Calculations with PET-OMAD-S in UPET are used to find at which share of Al replaced by B the Debye temperature of AlN (wurtzite) equals 1314.4 K, within 50.0 K. Calculations are available only at 0, 16.7, 66.7, 83.3 and 100 %.

The search begins at 83.3 %, which gives 1535.1 K. The result lies above the target. Since one run cannot show the direction, a second one is made at 16.7 %. It yields 992.8 K. By a linear estimate from the last two runs, the target lies at about 56 %. The closest setting that can be used is 66.7 %, and it gives 1295.0 K. The result is within the tolerance, and with that the search is complete after three runs.

The following table gives every run mentioned above, listed in the order they were made.

| share replaced (%) | elastic Debye temperature (K) |
|---|---|
| 83.3 | 1535.1 |
| 16.7 | 992.8 |
| 66.7 | 1295.0 |